### Change in volume per atom across point defects in crystals that contain molybdenum

This entry looks for a change in volume per atom of 2.3 %, to within 0.2 %, among 8 point defects in crystals that contain molybdenum, calculating one candidate at a time with rVV10 in Quantum ESPRESSO.

Previous calculations give these distances to the site's neighbours for the candidates.

| candidate | crystal structure | defect | mean distance to neighbours (Å) |
|---|---|---|---|
| WMo3Te7Se | P3m1 | 16.7% Bi | 3.1639 |
| Ta2Mo2CN3 | P3m1 | 25% W | 2.2337 |
| MoN | P6_3/mmc | 25% Na | 2.4497 |
| Ta3CrMo2N6 | P3m1 | 16.7% O | 2.3256 |
| MoS2 | P6_3/mmc | K-doped, cell of 24 atoms | 2.7735 |
| WMoSe4 | P-6m2 | Cl-doped, cell of 24 atoms | 2.5503 |
| NbMoS4 | P-6m2 | Re-doped, +3% biaxial strain in the (0001) plane, cell of 24 atoms | 2.4395 |
| WMoTe3S | P3m1 | Hf-doped, cell of 24 atoms | 2.7211 |

Among point defects in crystals that contain molybdenum, a larger distance to the site's neighbours has mostly gone with a larger change in volume per atom in earlier results, so the choice is made with that in mind. Ta3CrMo2N6 with 16.7% O is calculated first and gives 0.7 %. With the value too low, Cl-doped WMoSe4 comes next for its larger distance to the site's neighbours of 2.5503 Å, and it gives −0.9 %. Cl-doped WMoSe4 moves the value away from the target, contrary to the rule of thumb. The distance to the site's neighbours alone does not decide the outcome, so the search continues. With the value too low, K-doped MoS2 comes next for its larger distance to the site's neighbours of 2.7735 Å, and it gives 5.3 %. A linear estimate from the last two results places the target near a distance to the site's neighbours of 2.6655 Å. The closest remaining candidate is Hf-doped WMoTe3S (2.7211 Å), which gives 2.4 %. Found it. This crystal meets the tolerance after four runs.